**Identifying a crystal with a given volume per atom among crystals of space group R3m that contain chlorine**

To determine which of 9 crystals of space group R3m that contain chlorine has a volume per atom of 29.539 Å³ (tolerance 0.600 Å³), successive PBEsol calculations were performed in GPAW 26.7.0, one candidate at a time.

Below, the candidates are listed together with their previously known mean atomic mass.

| candidate | mean atomic mass (u) |
|---|---|
| LiAgCl2 | 46.4 |
| Cd2SbCl | 95.5 |
| Cs2Tl2I3Cl3 | 116.2 |
| K2TeI3Cl3 | 77.0 |
| AlCuNCl | 35.0 |
| InAgAsCl | 83.3 |
| LiInAsCl | 58.0 |
| Mg2SbCl | 51.5 |
| Rb2TeBr3Cl3 | 71.6 |

Among crystals of space group R3m that contain chlorine, earlier results show that a higher mean atomic mass generally goes with a larger volume per atom. This trend guided the choice of candidates.

The search started with Mg2SbCl, yielding 25.092 Å³. The result lies below the target. The next candidate, Rb2TeBr3Cl3, has a higher mean atomic mass (71.6 u) and gave 31.905 Å³. Linear estimation from the two most recent results points to a mean atomic mass of about 64.6 u. Among the remaining crystals, LiInAsCl, with 58.0 u, is closest and gave 25.836 Å³. The search was therefore concluded without a match. The results, taken together with the guiding rule, place the mean atomic mass of the sought crystal between 58.0 u and 71.6 u, whereas no remaining candidate lies in that interval. Of the crystals examined, Rb2TeBr3Cl3 came nearest, with 31.905 Å³.